### Searching among crystals that contain zirconium for a given Young's modulus

Which of 15 crystals that contain zirconium has a Young's modulus of 192.8 GPa, within 5.0 GPa? The Young's modulus is calculated with SevenNet-0 in SevenNet 0.13.0, one candidate at a time.

Earlier calculations give the formation energy for every candidate. The values are as follows.

\begin{tabular}{lrr}
\hline
candidate & structure & formation energy (eV/atom) \\
\hline
Zr2CO & R-3m & -1.77 \\
Zr3GeO8 & R-3m & -2.73 \\
ZrHfPb2O6 & R3m & -2.54 \\
ZrGeO4 & P2\_12\_12 & -2.42 \\
ZrO2 & P4\_2/mnm & -3.33 \\
Zr3MoN4 & P-6m2 & -1.27 \\
ZrHfGe2 & P4/mmm & -0.67 \\
ZrSiO4 & I4\_1/amd & -3.12 \\
ZrTi2NbO8 & P-1 & -2.97 \\
Ba4Zr2SnPbO12 & I4/mmm & -2.63 \\
ZrHfSi2 & Pmc2\_1 & -0.89 \\
Zr2TiWSi4 & Pm & -0.71 \\
Zr4Pt3RuSi4 & Pm & -1.10 \\
Zr3Ni2RuSi3 & P3m1 & -0.51 \\
Ba3ZrNb2O9 & Cmmm & -2.94 \\
\hline
\end{tabular}

In earlier results for crystals that contain zirconium, the formation energy and the Young's modulus mostly move in opposite directions: a higher formation energy comes with a lower Young's modulus. The search uses this.

Starting with ZrSiO4, the result is 236.3 GPa. To bring the value down, a candidate with a higher formation energy is taken: ZrHfPb2O6, at -2.54 eV/atom. The result is 134.6 GPa. By a linear estimate from the last two results, the target corresponds to a formation energy near -2.87 eV/atom. Ba3ZrNb2O9, with -2.94 eV/atom, is the closest remaining candidate and gives 190.6 GPa. This crystal is the one sought, and the search ends.